From a set of 16 crystals of three elements, a crystal with a shear modulus of 62.61 GPa (tolerance 6.00 GPa) is sought. The calculations are carried out with PET-MAD-S 1.6 in UPET, for one candidate at a time. Earlier calculations provide the mean nearest-neighbour distance for every candidate, as given in the following table.

```
candidate          mean nearest-neighbour distance (Å)
Cu6SnPb (Pmm2)                                  2.5941
Sc3AlN4 (I4/mmm)                                2.1327
Al2InBi3 (P3m1)                                 2.7811
Nb2AsP (Cm)                                     2.5560
NbSF2 (P4/mmm)                                  2.1163
W2S3O3 (Fmmm)                                   2.0678
Y2In3N5 (Immm)                                  2.3449
Cd2HgSe3 (P3m1)                                 2.6609
Cd3Br4F2 (I4/mmm)                               2.4223
InAu2Sb (P-6m2)                                 2.8256
Ge3TeS2 (P-3m1)                                 2.7791
Ta3NbC4 (P4/mmm)                                2.2285
Sc8Te3Se5 (Imm2)                                2.7523
CsNaCl2 (Cmcm)                                  2.9128
Zn4CdS5 (R3m)                                   2.3472
NbMo3N4 (P2/m)                                  2.1823
```

Among crystals of three elements, earlier results indicate that a larger mean nearest-neighbour distance mostly goes with a lower shear modulus. The choice of candidates follows this trend.

The first candidate is NbSF2, whose shear modulus comes out as 42.18 GPa. This lies below the target. With its smaller mean nearest-neighbour distance of 2.0678 Å, W2S3O3 is calculated next and gives 60.16 GPa. With this result inside the tolerance, the crystal sought has been found after two runs.